The question here is at which strain along [001] under uniaxial stress the band gap of KLiTe (P4/nmm) reaches 2.50 eV, to within 0.01 eV. We answer it with vdW-DF-cx calculations in SIESTA 5.4.2. We can run calculations at -1, 0, +1 and +2 % and at no other settings.

We start at −1 %, which gives 2.61 eV. The first run used the setting at one end of the range, and its value came out too high. That leaves only the settings on one side, so +1 % is tried next. It gives 2.53 eV. A linear estimate from the last two runs gives about +1.7 %. The nearest setting we can use is +2 %, and it yields 2.50 eV. The result lies within the tolerance, which ends the search after three runs.

For reference, all runs are set out here in chronological order.

```
strain (%)  band gap (eV)
−1                   2.61
1                    2.53
2                    2.50
```